### Finding the pressure that gives Ta2O5 (I4/mmm) the wanted lattice parameter a

The goal is a lattice parameter a of 5.2391 Å, within 0.0010 Å, for Ta2O5 (I4/mmm). The setting to adjust is the pressure, and each run uses PBE in CP2K. For this exercise, the available settings are limited to 0, 1.5, 3, 4.5 and 6 GPa.

The search begins at 0 GPa, which gives 5.2550 Å. So far the result is too high, and it is known that pressure usually shortens the lattice parameters. The search therefore continues with 1.5 GPa and obtains 5.2465 Å. A straight line through the last two runs reaches the target at about 2.8 GPa. The nearest available setting is 3 GPa, which gives 5.2392 Å. The target of 5.2391 Å is now met within the tolerance, and the search is complete.

Below, each run appears in the order it was made.

| pressure (GPa) | a (Å) |
|---|---|
| 0 | 5.2550 |
| 1.5 | 5.2465 |
| 3 | 5.2392 |